The goal is a density of 6.713 g/cm³ for Fe3RuSi4 (R3), within 0.009 g/cm³. We look for the biaxial strain in the (0001) plane that gives it. The runs use PET-OMat-S in UPET. There are runs at -1, -0.5, 0, +0.5 and +1 %. Those are the only settings we can use.

First try: 0 %. That gives 6.806 g/cm³. The value came out too high. What we know is that stretching a crystal usually lowers its density. So +1 % is the sensible next step. It gives 6.711 g/cm³. That is close enough to the target. The search took two runs. Interpolating between the runs, exactly 6.713 g/cm³ would come at about +0.979 %.